To find the strain along [010] under uniaxial stress at which TiIr2RuO8 (Cmm2) has a mean nearest-neighbour distance of 1.9811 Å (within 0.0006 Å), I did a series of PBE runs with VASP. I should mention that I'm limited to -1.6, -0.8, 0, +0.8 and +1.6 %, and runs at any other setting aren't possible.

At 0 %, the starting point, the result was 1.9749 Å.

So far the value had come out too low. As stretching a crystal usually moves its atoms apart, the sensible next step was +1.6 %, and that run gave 1.9813 Å.

That falls within the tolerance, so no further runs were needed.